**Biaxial strain in its plane required for a target minimum direct gap in WSeS (single layer)**

For WSeS (single layer), the biaxial strain in its plane giving a minimum direct gap of 1.65 eV, within 0.02 eV, is located through WC calculations in FLEUR. Before the calculations, each structure was relaxed with PBEsol. Runs are possible only at -1.5, -0.75, 0, +0.75 and +1.5 %.

The first run, at 0 %, gives 1.84 eV. This is too high, and one run does not show which direction lowers it. A second run at +1.5 % gives 1.64 eV.

That meets the target within the tolerance. The search stops here after two runs. Exactly 1.65 eV corresponds to roughly +1.425 %, by interpolation between the runs.